Volume per atom of AlCuC2O6 (R-3) as a function of biaxial strain in the (0001) plane

The task is to find the biaxial strain in the (0001) plane at which the volume per atom of AlCuC2O6 (R-3) reaches 9.09 Å³, within 0.01 Å³. r2SCAN calculations in the unnamed plane-wave code provide the answer. The available runs cover -1.5, -0.75, 0, +0.75 and +1.5 % and no settings in between.

We start at +1.5 % and obtain 9.24 Å³. The current result is too high, and stretching a crystal usually gives it more volume. The search therefore tries 0 % next and obtains 9.09 Å³. The result lies within the tolerance, which ends the search after two runs.